At which strain along [0001] under uniaxial stress does the minimum direct gap of Al3AsP2 (P3m1) reach 1.724 eV, within 0.006 eV? I ran PBEsol calculations in SIESTA to find out. All structures come from an earlier relaxation with PBE. The settings we could run are -1, -0.5, 0, +0.5 and +1 %. Nothing in between was computed.

Run 1 at 0 % comes out at 1.752 eV. That's too high, and one run doesn't show which way to go, so the next is at −0.5 %. It gives 1.723 eV. Good enough. The search ends here, after two runs in total.